## Formation energy among crystals of three elements

Among 12 crystals of three elements, the one sought has a formation energy of −1.968 eV/atom, allowing 0.100 eV/atom. Its formation energy is obtained candidate by candidate with r2SCAN in the unnamed code. Known values of the mean nearest-neighbour distance from earlier calculations are collected for all candidates here.

| candidate | structure | mean nearest-neighbour distance (Å) |
|---|---|---|
| PdIrO2 | R-3m | 2.022 |
| InCuSe2 | R-3m | 2.691 |
| Zr3RuN4 | I4/mmm | 2.223 |
| AlCuSe2 | I-42d | 2.408 |
| ThGeO4 | I4_1/amd | 1.857 |
| AlGaS5 | I-4 | 2.305 |
| Y3MgO | Pm-3m | 2.618 |
| Zr2CN | P-3m1 | 2.321 |
| AuPtSn8 | C222 | 2.817 |
| Ta2WN3 | P-6 | 2.069 |
| Ca2Ni2O5 | P4/mmm | 1.999 |
| BaNbO3 | cubic perovskite | 2.220 |

In earlier results for crystals of three elements, crystals whose mean nearest-neighbour distance is larger mostly had a higher formation energy. The search follows this rule within the family.

Starting with Y3MgO gives −1.331 eV/atom.

Too high a value calls for a smaller mean nearest-neighbour distance. The candidate AlCuSe2, with 2.408 Å, is calculated next and gives −0.755 eV/atom.

The result for AlCuSe2 moved away from the target, against the rule of thumb, so the mean nearest-neighbour distance is not all that counts. Since the result exceeds the target, PdIrO2 follows, its mean nearest-neighbour distance being smaller at 2.022 Å. The result is −0.503 eV/atom.

Contrary to the rule of thumb, PdIrO2 lands further from the target. Other factors besides mean nearest-neighbour distance play a part. With the result too high, ThGeO4 is chosen for its smaller mean nearest-neighbour distance of 1.857 Å. It returns −3.018 eV/atom.

Joining the two latest results by a straight line points to a mean nearest-neighbour distance of roughly 1.926 Å. Ca2Ni2O5, with 1.999 Å, is nearest among those left and yields −1.940 eV/atom.

This is the crystal the search was looking for, found after five runs.